Identifying a crystal with a prescribed longitudinal speed of sound among crystals that contain arsenic

Which of 11 crystals that contain arsenic has a longitudinal speed of sound of 3.91 km/s, within a tolerance of 0.07 km/s? To answer this, the longitudinal speed of sound of individual candidates is calculated in turn with PET-MAD-S 1.6 in UPET. Values of the volume per atom, obtained in earlier calculations, are available for all candidates and are given below.

| candidate | structure | volume per atom (Å³) |
|---|---|---|
| In2AsP | P2_1/m | 27.3 |
| Al6Sb2As3P | P31m | 24.6 |
| Ga2AsCl | Pmn2_1 | 26.7 |
| Al2GaIn3As3N3 | Cm | 18.9 |
| Ga2InSbAsP | Pmn2_1 | 25.4 |
| Cd2As2O7 | C2/m | 13.7 |
| InBAsP | P-4m2 | 18.9 |
| TaNb3As2P2 | Pmm2 | 16.7 |
| Ga4SbAs4N | R3m | 21.7 |
| Ca3Ag3AsP2 | P-62m | 20.4 |
| Ga2In4Sb3As3 | Cm | 29.6 |

Earlier results for crystals that contain arsenic show that those with a larger volume per atom mostly have a lower longitudinal speed of sound. This tendency guides the choice of candidates here.

As the first candidate, InBAsP is calculated, yielding a longitudinal speed of sound of 5.55 km/s. This value is too high, so a crystal with a larger volume per atom is considered next: In2AsP, whose volume per atom is 27.3 Å³. It gives 4.22 km/s. A linear estimate from the last two results puts the target near a volume per atom of 29.3 Å³. The closest remaining candidate is Ga2In4Sb3As3 (29.6 Å³), which yields 3.90 km/s. This crystal is therefore the one that was sought, and the search ends after three runs.